### Search for the biaxial strain in the (001) plane at which TiPtGe (half-Heusler) reaches a set density

Aim: the biaxial strain in the (001) plane that brings the density of TiPtGe (half-Heusler) to 9.974 g/cm³, within 0.009 g/cm³. Method: PBEsol in GPAW. I can run the calculations only at the following settings: -0.8, 0, +0.8 and +1.6 %.

At 0 %, the first calculation yields 10.100 g/cm³. The result so far is too high. Since stretching a crystal usually lowers its density, I move to +1.6 %, which gives 9.976 g/cm³. This is within the tolerance, so I stop here.